Search over biaxial strain in the (001) plane for a target density of NbSi2 (Cmcm)

The aim is to find the biaxial strain in the (001) plane at which NbSi2 (Cmcm) has a density of 5.507 g/cm³ to within 0.010 g/cm³. Each run is a MACE-MPA-0 calculation in MACE 0.3.16. No settings other than -1.2, 0, +1.2 and +2.4 % can be run.

At +1.2 %, the first calculation yields 5.483 g/cm³. The value so far is too low. Since stretching a crystal usually lowers its density, the next run uses 0 %, which gives 5.548 g/cm³. No available setting reaches the target of 5.507 g/cm³ within the tolerance. The target lies between the results at the neighbouring settings 0 % and +1.2 %, but neither is close enough. The closest is +1.2 %, with 5.483 g/cm³. A straight line between the two results reaches 5.507 g/cm³ at about +0.8 %.